Which of 10 films that contain gallium had an electron affinity of 4.126 eV, within 0.050 eV? To find out, we calculated the electron affinity of one candidate at a time, using SCAN in VASP. We did not relax the structures in this step. They had already been relaxed with r2SCAN. We began by looking up the band gap of each candidate, which earlier calculations had already provided. These values are collected here.

```
candidate	crystal structure	film	band gap (eV)
AlGa2As2P(010)	Cm	7.9 Å	1.393
AgGaS2(110)	I-42d	4.1 Å	2.860
Ga2InAs3(010)	Imm2	6.2 Å	0.310
GaInSb2(11-20)	R3m	9.1 Å	0.699
GaAlAs2(100)	Pmn2_1	6.0 Å	0.562
LiGaO2(010)	Pna2_1	9.6 Å	3.261
AlGa2B3N6(010)	Cm	4.3 Å	1.037
Ga2O3(0001)	R-3c	9.0 Å	3.397
Al3Ga2Sb5(100)	Imm2	8.7 Å	0.863
Al4GaAsP4(11-20)	R3m	7.8 Å	1.635
```

Our choice was guided by earlier results for films that contain gallium. In those, a larger band gap had mostly come with a smaller electron affinity. As the first candidate we took AlGa2As2P(010). The result was 4.063 eV. The result was below the target. We therefore picked AlGa2B3N6(010), with a smaller band gap of 1.037 eV, and got 4.102 eV. This was the crystal we had been looking for, so the search stopped here.